# Finding the biaxial strain in the (0001) plane that gives Ru (hcp) a desired phonon-limited resistivity at 300 K

Calculations with r2SCAN in the unnamed code are used to determine the biaxial strain in the (0001) plane at which Ru (hcp) reaches a phonon-limited resistivity at 300 K of 5.8 μΩ cm, allowing a deviation of 0.1 μΩ cm. Calculations are available only at -3, -2, -1 and 0 %, so the answer can be given only in terms of these settings.

The search begins at 0 %, where the calculation yields 6.5 μΩ cm. The opening run used a setting at the limit of the range, and its value turned out to be too high. This left only one side of the range open, so the search moved on to -2 %, where the value was 5.8 μΩ cm. This falls within the tolerance around the target of 5.8 μΩ cm, so the search closes after two runs.